# Selection of a crystal from crystals that contain tungsten for a set formation energy

Among 8 crystals that contain tungsten, a crystal with a formation energy of -2.6633 eV/atom, to within 0.0200 eV/atom, was sought. Candidates were calculated one after another with r2SCAN, using VASP 6.6.1.

The following table records the mean nearest-neighbour distance of the candidates, taken from calculations made earlier.

```
candidate	mean nearest-neighbour distance (Å)
WSiGe (C2/m)	2.61
NbWSi2 (Pmc2_1)	2.51
TaW2Mo2 (C2/m)	2.73
NbAl6W (P4/mmm)	2.70
Zr2TaAlW4 (P4/mmm)	2.81
HfWO4 (P4/mmm)	2.14
AlW2Mo (Imm2)	2.67
In3W (Fm-3m)	3.01
```

Earlier work on crystals that contain tungsten had shown a general tendency for a larger mean nearest-neighbour distance to accompany a higher formation energy, and the search followed this tendency.

The first calculation, for In3W, yielded 0.9337 eV/atom. As the value exceeded the target, the next candidate was HfWO4, whose mean nearest-neighbour distance was smaller at 2.14 Å. The result was -2.6664 eV/atom. The value agreed with the target of -2.6633 eV/atom, so this crystal was taken as the one sought.